The problem is to find the strain along [001] under uniaxial stress at which the volume per atom of CsCaBr3 (cubic perovskite) reaches 37.492 Å³, within 0.030 Å³. Calculations with r2SCAN in GPAW 26.7.0 are used to answer it. The search is restricted to the settings at which runs can be performed, namely -0.5, 0, +0.5 and +1 %.

At +1 %, the initial run gives 37.550 Å³. We know from physics that stretching a crystal usually gives it more volume. With the present value too high, the appropriate next setting is +0.5 %, and the calculation there gives 37.419 Å³. No available setting meets the target of 37.492 Å³. It lies between the results for the neighbouring settings +0.5 % and +1 %, but both fall outside the tolerance. The nearest result is that for +1 %, namely 37.550 Å³, and linear interpolation places the target at about +0.78 %.